Among 11 crystals that contain manganese, one with a formation energy of -1.3379 eV/atom, within 0.0600 eV/atom, was sought. Each candidate was calculated in turn with PBEsol in VASP. Each candidate's mean nearest-neighbour distance, known from previous calculations, is shown in the table below.

| candidate | structure | mean nearest-neighbour distance (Å) |
|---|---|---|
| Cs2MnH3F3 | Fmm2 | 1.99 |
| Ti3Mn3InP | Amm2 | 2.49 |
| Mn2Fe2Co10NiPd | I4/mmm | 2.44 |
| MnCo6Pt | P4/mmm | 2.47 |
| MnAlFePt | F-43m | 2.54 |
| MnBiSeS | P3m1 | 2.59 |
| MnCrNi2As2 | Pm | 2.35 |
| Ca3MnReS7 | I4mm | 2.42 |
| CaMnZn2 | P4/nmm | 2.72 |
| MnAlFeAu | F-43m | 2.59 |
| MnNiBi2O6 | R3 | 2.01 |

The candidates were ordered using earlier results for crystals that contain manganese: in those, a larger mean nearest-neighbour distance mostly meant a higher formation energy.

First, MnAlFeAu was calculated: -0.1160 eV/atom. Too high, so the search moved to a smaller mean nearest-neighbour distance, choosing MnNiBi2O6 at 2.01 Å. It gave -1.3377 eV/atom. This was the crystal that was sought, and the search stopped after two runs.